Among 10 crystals of the CsCl type, we want one whose density is 2.6 g/cm³, within 0.2 g/cm³. The density is calculated for each candidate in turn, with r2SCAN+D4 in VASP. The table gives the mean atomic mass of each candidate, which is known in advance.

\begin{tabular}{lr}
\hline
candidate & mean atomic mass (u) \\
\hline
LiGd & 82.09 \\
CaTl & 122.23 \\
MgAg & 66.09 \\
KCl & 37.27 \\
LiAg & 57.41 \\
LiCl & 21.20 \\
SrMg & 55.96 \\
KBr & 59.50 \\
MgAu & 110.64 \\
CaCd & 76.24 \\
\hline
\end{tabular}

Earlier work on crystals of the CsCl type gives a useful rule of thumb: higher mean atomic mass, mostly higher density. That is what steers the next pick.

First up is LiAg, with a density of 6.2 g/cm³.

Too high. Next is LiCl, whose mean atomic mass is lower at 21.20 u, and it gives 2.0 g/cm³.

From the last two runs, a linear estimate suggests a mean atomic mass near 26.37 u. KCl is closest among the rest at 37.27 u, and it comes out at 2.3 g/cm³.

Linear estimate from the last two results: a mean atomic mass of about 53.34 u. Among the candidates left, SrMg is closest (55.96 u) and gives 2.5 g/cm³.

This crystal fits the requirement, which wraps up the search after four runs.